## Tuning the volume per atom of Ge4Te3Se (Pm) through the strain along [100] under uniaxial stress

We now ask at which strain along [100] under uniaxial stress the volume per atom of Ge4Te3Se (Pm) reaches 26.276 Å³, to within 0.040 Å³, and we answer this with calculations using r2SCAN+rVV10 in VASP. The only settings at which we can run the calculation are -1.6, -0.8, 0, +0.8 and +1.6 %.

Our first run is made at 0 % and returns 26.383 Å³. So far the result is too high. Physics tells us that stretching a crystal usually gives it more volume, and following that hint we move to −0.8 %, where the value comes out at 26.253 Å³. This meets the target of 26.276 Å³ within the tolerance, which brings the search to an end.